This workflow looks for the pressure that brings the volume per atom of TiSi2GeO8 (P-1) to 8.720 Å³, allowing a deviation of 0.020 Å³, and answers the question with PBEsol calculations in VASP. Calculations are limited to a fixed set of settings, namely 0, 4, 8, 12 and 16 GPa.

The first run, at 0 GPa, gives 8.850 Å³. The value obtained so far is too high. Because pressure lowers the volume per atom, the search moves to 4 GPa, which gives 8.716 Å³. Since the result falls inside the tolerance, the search is complete after two runs. An interpolation between the calculated points places the exact value of 8.720 Å³ at about 3.88 GPa.